The search concerned MnZnTeO (P3m1): at which biaxial strain in the (0001) plane would its mean nearest-neighbour distance be 2.1907 Å, within 0.0010 Å? It was carried out with PBE in CP2K. Only the settings -2, -1, 0, +1 and +2 % were open to calculation.

The first run, at 0 %, gave 2.1998 Å. So far the result had been too high. It is known that stretching a crystal usually moves its atoms apart. The search therefore moved to −1 %, and this gave 2.1948 Å. A linear estimate from the last two runs placed the target near −1.8 %. The run was made at the nearest available setting, −2 %, and gave 2.1902 Å. The result was therefore close enough to the target of 2.1907 Å, and no further runs were made.

The entries in the table below follow the sequence in which the calculations were performed.

\begin{tabular}{lr}
\hline
strain (\%) & mean nearest-neighbour distance (Å) \\
\hline
0 & 2.1998 \\
-1 & 2.1948 \\
-2 & 2.1902 \\
\hline
\end{tabular}